**Pressure as a control on the lattice parameter a of NaMoS3 (cubic perovskite)**

The aim here is to find the pressure at which NaMoS3 (cubic perovskite) attains a lattice parameter a of 4.6488 Å, to within 0.0040 Å. The lattice parameter a is computed with LDA in CP2K. It should be kept in mind that the calculations were restricted to 0, 1.5, 3 and 6 GPa.

A first calculation at 0 GPa gives a value of 4.6613 Å.

The current value is too high, and the physics offers a clear guide here: pressure usually shortens the lattice parameters. Following this, the search turns to 3 GPa, where the value is 4.6178 Å.

Fitting a straight line to the last two results gives an estimate of about 0.9 GPa. The nearest available choice is 1.5 GPa, where the calculation returns 4.6388 Å.

No available setting meets the target of 4.6488 Å within the tolerance. The results for the neighbouring settings 0 GPa and 1.5 GPa bracket it, but both miss. Of the two, 1.5 GPa comes closest, giving 4.6388 Å, and linear interpolation places the target at roughly 0.8 GPa.